### Search over biaxial strain in the plane normal to [111] for a wanted band gap of GaN (zinc blende)

The band gap of GaN (zinc blende) is to reach 1.82 eV within 0.02 eV. The biaxial strain in the plane normal to [111] needed is found by calculations with LDA in the unnamed code. The available settings are limited to -2.5, -2.08, -1.67, -1.25, -0.83, -0.42, 0, +0.42, +0.83, +1.67, +2.08 and +2.5 %.

The first run, at −0.42 %, gives 1.98 eV. Too high, direction unknown from one run. Second run at −2.08 % gives 2.06 eV. A straight line through the last two results points to about +2.90 %. The nearest setting, +2.5 %, gives 1.54 eV.

The last two runs, joined by a straight line, put the target near +0.03 %. At 0 %, the closest setting available: 1.96 eV. By a straight line through the last two runs, the target lies at about +0.83 %. Run at +0.83 %, the nearest available: 1.82 eV. That matches 1.82 eV within tolerance, and the search stops here, after five runs.